We seek the thickness of a film with (001) faces at which SiO2 (P4_12_12) has a band gap of 5.47 eV (tolerance 0.01 eV). The band gap is calculated with HSE06@PBE, using GPAW. Before these calculations, the structures were relaxed with PBE. Restrict the search to 7.1, 8.8, 10.6 and 12.4 Å, since these are the only settings at which runs can be carried out.

Run 1 at 10.6 Å: 5.54 eV. The result is too high. To find the direction a second run is needed: at 7.1 Å it gives 5.43 eV.

The target lies between the results at 7.1 Å and 10.6 Å, so we try 8.8 Å, in between. It gives 5.48 eV. This falls within the tolerance, which ends the search.